Calculations with PBEsol+D3(BJ) in Quantum ESPRESSO are used to find which of 12 crystals that contain oxygen has a band gap of 2.23 eV. Candidates are taken one by one, and a deviation of up to 0.20 eV is accepted. The structures were relaxed with a different method, PBE, before these calculations.

The known mean atomic masses of the candidates are listed below.

```
candidate   structure  mean atomic mass (u)
Cu2O            Pn-3m                    48
MgAlInO4          R3m                    33
SrCu2B2O6      I4/mcm                    30
MgZnO2           P3m1                    30
MgZnO2         Pmn2_1                    30
SrAl2Cu2O6     I4/mcm                    33
SiO2           rutile                    20
KSbN2O8           R-3                    26
Al2O3            R-3c                    20
Si3GeO8          Cmmm                    24
MgO          wurtzite                    20
SiO2         P4_12_12                    20
```

Among crystals that contain oxygen, a higher mean atomic mass mostly goes with a smaller band gap, according to earlier results. The search uses this as a guide.

For a start, MgZnO2 (Pmn2_1) is taken. Its band gap is 1.72 eV. The result is below the target. A crystal with a lower mean atomic mass is next, KSbN2O8 at 26 u, and it gives 2.22 eV. That matches the target of 2.23 eV, so this is the crystal sought. The search stops here.